Selecting by volume per atom from a set of crystals of three elements

Calculations with LDA in SIESTA, one candidate at a time, are used to find which of 9 crystals of three elements has a volume per atom of 27.93 Å³, within 0.70 Å³.

For each candidate, the mean atomic mass is known in advance. It is listed here.

\begin{tabular}{lr}
\hline
candidate & mean atomic mass (u) \\
\hline
Al2BP3 (Imm2) & 26.3 \\
K2BaS2 (P-3m1) & 55.9 \\
Ga3As2P (P3m1) & 65.0 \\
Ti7C2N5 (C2/m) & 30.7 \\
WMoO6 (Cmcm) & 47.0 \\
GeSn6C5 (P31m) & 70.4 \\
Ba2ZrS4 (I4/mmm) & 70.6 \\
PbSb2Te4 (I-4m2) & 137.3 \\
Sr3CaSe4 (Pm-3m) & 77.4 \\
\hline
\end{tabular}

We can be guided by a trend seen before in crystals of three elements: those with a higher mean atomic mass mostly have a larger volume per atom.

Starting with Ga3As2P, we find a volume per atom of 21.53 Å³. Too low. We therefore choose Sr3CaSe4, whose mean atomic mass is higher (77.4 u), and find 28.02 Å³. This crystal meets the requirement, and we stop here after two runs.